Target: a density of 6.3 g/cm³, within 0.2 g/cm³. Candidates: 15 crystals of two elements. Each is calculated in turn with BLYP+D3(BJ) in SIESTA 5.4.2.

Candidates and their known mean atomic mass:

\begin{tabular}{lrr}
\hline
candidate & structure & mean atomic mass (u) \\
\hline
ZnTe & P6\_222 & 96 \\
HgS & zinc blende & 116 \\
Sr2Si & antifluorite & 68 \\
KN3 & R-3m & 20 \\
HgSe & zinc blende & 140 \\
SiO2 & I4\_1/amd & 20 \\
CdTe & P6\_222 & 120 \\
ZnSe & zinc blende & 72 \\
CdSe & wurtzite & 96 \\
SiO2 & P6\_222 & 20 \\
ZnO & wurtzite & 41 \\
Al2O3 & R-3c & 20 \\
Mg3Sb2 & P-3m1 & 63 \\
LiO & P6\_3/mmc & 11 \\
MgCl2 & R-3m & 32 \\
\hline
\end{tabular}

For crystals of two elements, mean atomic mass and density mostly rise together: a higher mean atomic mass, a higher density. This guides which candidate comes next.

1. Run 1 is KN3. Its density comes out as 1.7 g/cm³.
2. This is too low. The next candidate is CdTe, whose mean atomic mass is higher, at 120 u. It gives 6.6 g/cm³.
3. Linear estimate: a mean atomic mass of about 114 u. Nearest remaining candidate: HgS, with 116 u. Result: 7.5 g/cm³.
4. The rule of thumb fails for HgS. Its result lies further from the target. Other things than the mean atomic mass matter too. Search continues. To come down, the next choice is ZnTe, whose mean atomic mass of 96 u is lower. It gives 6.4 g/cm³.

This crystal meets the target. Done.